### Solution: tuning the maximum atomic spin moment of MgCoAu (Amm2) through the pressure

The task is to find the pressure that brings the maximum atomic spin moment of MgCoAu (Amm2) to 1.538 μB within 0.007 μB. I use PBEsol in the unnamed plane-wave code for each run. Before these calculations, I relaxed the crystal structures with PBE. Only the following settings can be computed: 0, 2.5, 5 and 10 GPa.

My first calculation is at 10 GPa, and the result is 1.472 μB.

Starting from the extreme setting gave a value that is too low, so I move inward to 5 GPa. The result is 1.542 μB.

With this I have met the target of 1.538 μB after two runs.